Search among crystals of space group P1 for a given minimum direct gap

Problem: which of 13 crystals of space group P1 has a minimum direct gap of 2.6 eV, within 0.1 eV? The minimum direct gap is calculated with PBEsol in GPAW, one candidate at a time.

Earlier calculations give the mean nearest-neighbour distance for each candidate, as listed below.

| candidate | mean nearest-neighbour distance (Å) |
|---|---|
| Ga2TeSe2 | 2.44 |
| Ti2SiGeN4O2 | 1.76 |
| SiGeSnO6 | 1.72 |
| Na6AsPSe4S4 | 2.45 |
| AlGaIn2S6 | 2.29 |
| ZnCu2SiSe3S | 2.27 |
| SiSeS | 2.20 |
| Ge6TeSe3S2 | 2.57 |
| Al3Ga4As7 | 2.46 |
| Si10Ge5Sn | 2.38 |
| TeH2O3 | 1.25 |
| ZrHf2SnO8 | 2.05 |
| GeSeS | 2.29 |

Within crystals of space group P1, earlier results show that candidates with a larger mean nearest-neighbour distance mostly have a smaller minimum direct gap. The next candidate is chosen accordingly.

1. Ge6TeSe3S2 is calculated first and gives 0.2 eV.
2. Too low. Next is a crystal with a smaller mean nearest-neighbour distance, namely SiGeSnO6 (1.72 Å), which gives 3.1 eV.
3. The linear estimate from the last two results is a mean nearest-neighbour distance of about 1.87 Å. The closest remaining candidate is Ti2SiGeN4O2, at 1.76 Å, which gives 2.6 eV.

The result is within the tolerance, so this is the crystal that was looked for.